**Crystals of space group Imm2: search by electronic permittivity**

The goal is an electronic permittivity of 4.88, within 0.10, among 9 crystals of space group Imm2. We calculate candidates one by one with r2SCAN in the unnamed code. For each candidate, we already know the band gap from previous calculations. The table collects these values.

| candidate | band gap (eV) |
|---|---|
| K2TaNbO6 | 2.5 |
| MgZn4S5 | 2.9 |
| Ca3MgSe4 | 2.6 |
| Al3As2P | 1.8 |
| LuYAl2O6 | 5.1 |
| LuYGa2O6 | 4.6 |
| LuYIn2O6 | 2.7 |
| Al2GaAsP2 | 1.8 |
| BaSrHf2O6 | 4.5 |

Earlier results for crystals of space group Imm2 suggest a rule of thumb. If the band gap is larger, the electronic permittivity is mostly lower, and this steers the search.

We begin with LuYIn2O6 and obtain an electronic permittivity of 4.19. We need a higher result, so we take K2TaNbO6, with a smaller band gap of 2.5 eV. The calculation gives 4.93. This crystal matches the target of 4.88, and the search ends.